Finding the biaxial strain in the (10-10) plane that gives Zn2GeSnO6 (R3) the wanted density

The question for Zn2GeSnO6 (R3) is which biaxial strain in the (10-10) plane puts its density at 6.528 g/cm³, allowing 0.020 g/cm³ either way. We find out with SevenNet-0 calculations in SevenNet 0.13.0. Only the settings -3, -1.5, 0, +1.5 and +3 % were available for the calculations.

The first run, at 0 %, gives 6.412 g/cm³. The value so far is too low. Since stretching a crystal usually lowers its density, the next setting should lie on the side that corrects this, so we try -3 %, which gives 6.627 g/cm³. From the last two runs, a linear estimate gives about -1.6 %. We take the nearest available setting, -1.5 %, and obtain 6.520 g/cm³. That is close enough to the target of 6.528 g/cm³, and the search stops after three runs.